Which of 14 point defects in crystals that contain phosphorus reaches a maximum gap near the Fermi level of 1.53 eV, within 0.05 eV? We compute candidates one by one using r2SCAN in VASP. The distances to the site's neighbours of the candidates come from earlier calculations and are listed below.

| candidate | crystal structure | defect | mean distance to neighbours (Å) |
|---|---|---|---|
| GaInP2 | Cm | 12.5% Sn | 2.5698 |
| Al2In3As2P3 | Cm | 16.7% Si | 2.5618 |
| CdSiP2 | I-42d | Ge-doped, cell of 32 atoms | 2.3272 |
| B6AsP5 | Cm | C-doped, cell of 36 atoms | 1.7119 |
| CdGeP2 | I-42d | B-doped, cell of 32 atoms | 2.0211 |
| CsSbP2O8 | P-3 | 4.17% N | 1.5820 |
| In3AsP2 | Pmm2 | Sb-doped, cell of 24 atoms | 2.7637 |
| CrPO4 | Cmcm | 16.7% Sn | 1.9186 |
| P | – | Zn-doped, sheet, cell of 32 atoms | 2.2613 |
| Ga2PN | Cm | S-doped, cell of 32 atoms | 2.3889 |
| Al3AsPN | Imm2 | Sn-doped, cell of 30 atoms | 2.4986 |
| AlIn3Sb2P2 | Cm | Ga-doped, cell of 32 atoms | 2.5329 |
| AlBPN | P3m1 | Si-doped, cell of 36 atoms | 1.7781 |
| Al2In2AsP3 | Pm | Se-doped, cell of 32 atoms | 2.6250 |

The choice follows a trend from earlier results: in point defects in crystals that contain phosphorus, the distance to the site's neighbours and maximum gap near the Fermi level mostly move in opposite directions, so a larger distance to the site's neighbours points to a smaller maximum gap near the Fermi level. We start with CsSbP2O8 with 4.17% N and get 2.64 eV. Since the value is too high, we try Zn-doped P, which has a larger distance to the site's neighbours (2.2613 Å). Result: 1.55 eV. This crystal fits 1.53 eV, so the search closes after two runs.